Calculations with PBEsol in VASP 6.6.1 were performed for one candidate at a time, to identify which of 8 crystals of space group R3m has a volume per atom of 32.204 Å³ within 0.500 Å³.

The mean atomic mass of each candidate, known beforehand, is listed below.

| candidate | mean atomic mass (u) |
|---|---|
| ZnOsAs2 | 101 |
| Co2Cu3AgSb2 | 82 |
| Ga3In4Sb7 | 109 |
| BiS3 | 76 |
| Ca3LaTa3O12 | 52 |
| TiMoN2 | 43 |
| Zr5AlSiC3 | 55 |
| ZnCuTeS | 72 |

For crystals of space group R3m, earlier results indicate that the volume per atom tends to be larger when the mean atomic mass is higher. This was used to select the next candidate.

Starting with Co2Cu3AgSb2, the volume per atom comes out as 15.040 Å³. The value lies below the target. Ga3In4Sb7, whose mean atomic mass is higher at 109 u, was calculated next and gives 32.046 Å³. The result matches the target of 32.204 Å³ within the tolerance, so this is the crystal sought.